**The biaxial strain in the (0001) plane at which Al2GaAs3 (P3m1) attains a prescribed volume per atom**

We determine the biaxial strain in the (0001) plane for which the volume per atom of Al2GaAs3 (P3m1) comes to 22.62 Å³, within 0.03 Å³, by a sequence of calculations with revPBE+D3(BJ) in VASP. At settings other than 0, +0.5, +1 and +1.5 %, no runs could be done.

The calculation at 0 % serves as a starting point and gives 22.46 Å³. The current result is too low, and stretching a crystal usually gives it more volume. This fixes the side on which the next setting is chosen. At +0.5 % the calculation gives 22.62 Å³. This lies within the tolerance, and the search ends after two runs.